Crystals that contain molybdenum: locating a target volume per atom

Problem: find one of 13 crystals that contain molybdenum with a volume per atom of 16.46 Å³, allowing 0.20 Å³. Calculations use SevenNet-0+D3(BJ) in SevenNet 0.13.0, one candidate at a time.

Known values of the mean atomic mass for the candidates are as follows.

\begin{tabular}{lrr}
\hline
candidate & structure & mean atomic mass (u) \\
\hline
WMoSe4 & C2/m & 99 \\
WMoSe4 & Pmma & 99 \\
WMoSe4 & P-6m2 & 99 \\
Li3AlMo2As2O14 & P-1 & 28 \\
MoTeSe & R3m & 101 \\
CrMoS4 & P-6m2 & 46 \\
MoS2 & R3m & 53 \\
WMoSe2S2 & P-6m2 & 84 \\
MoTeS & R3m & 85 \\
Mo2TeSeS2 & Pm & 77 \\
ZrMo2O8 & P-3m1 & 37 \\
Mo2Te2SeS & P3m1 & 93 \\
W2MoSe3S3 & Cm & 89 \\
\hline
\end{tabular}

For crystals that contain molybdenum, earlier results indicate that the volume per atom is mostly larger where the mean atomic mass is higher. The choice of candidates follows this trend.

The first run concerns W2MoSe3S3 and gives 18.67 Å³. The result exceeds the target. We therefore choose Mo2TeSeS2, whose mean atomic mass is lower (77 u), and obtain 20.01 Å³. Contrary to the expected trend, Mo2TeSeS2 lies further from the target. The mean atomic mass alone does not decide the outcome, and we proceed. Because the value is above the target, we look for a lower mean atomic mass and take CrMoS4 (46 u). Its result is 16.32 Å³. This crystal is the one sought, and the search ends.